At which strain along [110] under uniaxial stress does the transverse strain of SrCuSeF (P4/nmm) reach 0.63 %, within 0.08 %? Calculations with PBEsol in the unnamed code answer this. The available settings are limited to -2, -1, +1 and +2 %.

The first run, at +1 %, gives -0.36 %. So far the result is too low, and because a crystal that is stretched in one direction usually shrinks across it, the search moves to -1 %: 0.38 %. By a straight line through the last two runs, the target lies near -1.7 %. At -2 %, the nearest available setting, the result is 0.77 %. No available setting gives 0.63 % within the tolerance. It falls between the results for -2 % and -1 %, and the closer of these is -2 %, with 0.77 %. Linear interpolation suggests about -1.6 %.